Using LDA in CP2K 2026.2, the Debye temperature is calculated for candidates from 15 crystals of three elements in turn until one lies within 30 K of 551 K.

The following values of the volume per atom come from earlier calculations on the candidates.

```
candidate,structure,volume per atom (Å³)
Al2SbAs,Pmn2_1,25.198
Cd4Te3Se,Pmm2,31.958
Zn3CdO4,P-4m2,12.456
GaB3P4,P-43m,13.255
ZrGeO4,Cmmm,10.821
GaIn3H12,R-3m,15.231
CaMgSi,half-Heusler,24.462
Cd2TeS,R3m,28.761
Hg4TeSe3,P3m1,29.560
In4AsP3,I-42m,25.548
Si2SnC,I-42d,16.218
Hg5TeSe4,I-4m2,29.266
Si5GeSn2,Amm2,22.792
SiGe4Sn5,Cm,26.765
B4P3N,P-43m,9.826
```

The candidates are crystals of three elements. For such crystals of three elements, earlier results link a larger volume per atom with a lower Debye temperature in most cases. The choice relies on this link. The search starts with In4AsP3, which gives 285 K. The value falls short of the target, so the search moves to a smaller volume per atom. Si2SnC, at 16.218 Å³, gives 536 K. This crystal is the one that was looked for, and the search ends here.